The target here is a lattice parameter c of 9.81 Å for SrTi2SnSe6 (P4/mmm), accepted within 0.01 Å. Runs at different values of the pressure are calculated with PET-OMAD-S in UPET until one meets it. No run can be made at settings other than 0, 1.5, 3, 4.5 and 6 GPa.

A first run is made at 3 GPa. It gives 9.75 Å. Because pressure usually shortens the lattice parameters, and the value so far is too low, the workflow moves to 0 GPa. This run gives 9.88 Å. The last two results define a straight line that reaches the target at about 1.6 GPa. Since the closest setting available is 1.5 GPa, the next run uses it and gives 9.81 Å. That is close enough to the target of 9.81 Å, and the search stops after three runs.